### Tuning the volume per atom of MgZnO2 (P3m1) by biaxial strain in the (11-20) plane

Calculations with PET-MAD-S 1.6, run in UPET 0.3.1, were set up to find the biaxial strain in the (11-20) plane at which the volume per atom of MgZnO2 (P3m1) reached 11.64 Å³, give or take 0.02 Å³. Only a fixed set of settings was available for the simulations: -1.5, -0.75, 0, +0.75 and +1.5 %.

The initial run was made at 0 % and gave 11.79 Å³. The value so far was too high. Since stretching a crystal usually gives it more volume, the next run used -1.5 %, which gave 11.63 Å³. This result fell within the tolerance, so no further runs were needed. In all, the search took two runs.